The search is for a crystal among 12 crystals of space group P3m1 whose elastic constant C11 is 203 GPa, within 10 GPa. Candidates are calculated one at a time with PET-OMat-S in UPET 0.3.1.

For each candidate the volume per atom is already known from earlier work of this kind and appears in the table that follows.

```
candidate     volume per atom (Å³)
Hg8Se3S5                      28.4
Co10NiPd                      11.3
VMoSi2C4                      11.3
Si4Ge3Sn5                     27.6
AlCu7Ag8                      15.2
NbGe2B                        17.4
Cd6TeSe5                      30.9
LaLuO3                        14.7
AlGa2InAs2N2                  18.3
TiAl3Co                       15.9
ZrHf2TiC2N2                   11.7
Si2Ge                         21.4
```

Since earlier results for crystals of space group P3m1 mostly pair a larger volume per atom with a lower elastic constant C11, the candidates are chosen accordingly.

Si2Ge is taken first, with a result of 158 GPa. The value falls short of the target, so the search moves to a smaller volume per atom, taking AlGa2InAs2N2 (18.3 Å³). Its result is 100 GPa. The value for AlGa2InAs2N2 departs from the target, which the rule of thumb did not predict. The volume per atom is thus not all that counts, and the search proceeds. To raise the value, a crystal with a smaller volume per atom is needed. ZrHf2TiC2N2, with 11.7 Å³, gives 441 GPa. A straight line through the last two results puts the target at a volume per atom of about 16.3 Å³. Among the crystals left, TiAl3Co comes nearest, with 15.9 Å³, and it gives 173 GPa. A linear estimate from the last two results places the target near a volume per atom of 15.4 Å³. The closest remaining candidate is AlCu7Ag8, at 15.2 Å³, which yields 146 GPa. Contrary to the rule of thumb, the result for AlCu7Ag8 moved away from the target. The volume per atom does not settle the matter, so further candidates follow. Since the value is too low, LaLuO3 is chosen next for its smaller volume per atom of 14.7 Å³. It yields 202 GPa. It is thus the crystal that was looked for.